This search looks for the pressure at which the mean nearest-neighbour distance of KScPb2O6 (Amm2) equals 2.15 Å, with a tolerance of 0.01 Å. The calculations are done with PET-OMat-S in UPET. No setting other than 0, 4, 8 and 12 GPa is available for a run.

A first calculation at 0 GPa yields 2.18 Å. The value so far is too high. Since pressure usually brings the atoms closer together, the next setting is 4 GPa. It gives 2.17 Å.

By a linear estimate from the two most recent runs, the target lies at about 12.0 GPa. At 12 GPa, the nearest available setting, the result is 2.13 Å. A straight line through the last two runs reaches the target at about 8.0 GPa. The nearest available setting is 8 GPa, which gives 2.15 Å. This meets the tolerance. The search is complete.